Among 10 crystals of two elements, find one with a bulk modulus of 79 GPa to within 9 GPa. Each candidate needs its own r2SCAN+D3(BJ)-ATM calculation in the unnamed plane-wave code. The table shows the volume per atom for every candidate, taken from earlier calculations.

| candidate | structure | volume per atom (Å³) |
|---|---|---|
| SiSn | rock salt | 21.8 |
| TaC | P6_3/mmc | 13.0 |
| V2O5 | P-1 | 12.8 |
| InSb | zinc blende | 34.7 |
| SiSn | wurtzite | 26.9 |
| ZrN | rock salt | 12.0 |
| SiSn | Pmm2 | 26.8 |
| SnO | P4/nmm | 17.4 |
| Al2O3 | R-3c | 8.4 |
| GaTe | P6_3/mmc | 30.7 |

Earlier work on crystals of two elements helps here. In those crystals, the bulk modulus mostly falls as the volume per atom rises. So we pick candidates accordingly.

First up is InSb, with a result of 46 GPa. A smaller volume per atom should bring the value up. So we try SiSn (wurtzite), at 26.9 Å³. The result is 65 GPa. The last two results, joined by a straight line, point to a volume per atom of roughly 21.2 Å³. Next: SiSn (rock salt) (21.8 Å³), result 76 GPa. That matches 79 GPa. The search ends after three runs.